The aim was to find the pressure that brings the c-axis Drude plasma energy of Be (hcp) to 4.93 eV, within a tolerance of 0.01 eV, on the basis of PBE+D3 calculations carried out in VASP. Runs can be carried out only at 0, 2.5, 5 and 10 GPa, with no intermediate settings.

The first run, at 0 GPa, gives 4.82 eV. With the first run placed at one end of the range of settings and its result too low, all remaining candidates lie on a single side. Among them, 2.5 GPa comes next, and it gives 4.86 eV. The linear estimate based on the last two runs is about 6.9 GPa, and the closest setting that can be used, 5 GPa, gives 4.88 eV. According to a linear estimate from the last two runs, the target is reached at about 11.3 GPa. At 10 GPa, the closest available setting, we find 4.93 eV. This value is within the tolerance, so the search ends after four runs.